### Finding the biaxial strain in the (001) plane that gives Si3GeO8 (C2/m) the desired volume per atom

The aim here is to find the biaxial strain in the (001) plane at which the volume per atom of Si3GeO8 (C2/m) reaches 8.397 Å³ within 0.010 Å³, using SevenNet-0 calculations in SevenNet 0.13.0. Runs are available at -2.4, -1.6, -0.8 and 0 % and at no other settings, which means the setting in question can only be one of these.

Starting at 0 %, the calculation gives 8.426 Å³.

It is known that stretching a crystal usually gives it more volume. With the current value too high, this pointed the search toward -0.8 %, and the run there gave 8.359 Å³.

Here the search stops short of success: the target 8.397 Å³ lies between the results for -0.8 % and 0 %, with no setting in between, and neither result is within the tolerance. The closer one is 0 %, at 8.426 Å³, and linear interpolation suggests about -0.35 %.